For LiMg (CsCl type), I want the pressure that puts the lattice parameter a at 3.2799 Å, within 0.0100 Å. The runs use MEAM in LAMMPS. Only the settings 0, 1.5, 3 and 6 GPa can be calculated here.

Starting at 0 GPa, I get 3.4070 Å. The value so far is too high. Since pressure usually shortens the lattice parameters, I moved to 1.5 GPa, which gave 3.3350 Å. Drawing a straight line through the last two results, I expect the target at about 2.6 GPa. At 3 GPa, the nearest setting, I get 3.2772 Å. This result is within the tolerance, which ends the search after three runs.